For ThLaW2B8 (Amm2), I searched for the biaxial strain in the (001) plane that gives a strain normal to the plane of -0.71 % within 0.07 %, using calculations with r2SCAN in VASP 6.6.1. I could only run the calculations at -1.5, -0.75, +0.75 and +1.5 %.

For a starting point I chose -0.75 %. This gave 0.37 %. Because a crystal that is stretched in a plane usually gets thinner across it, and my value was too high, I tried +1.5 % next and obtained -0.74 %. Since this lies within the tolerance, I took it as the final result and stopped.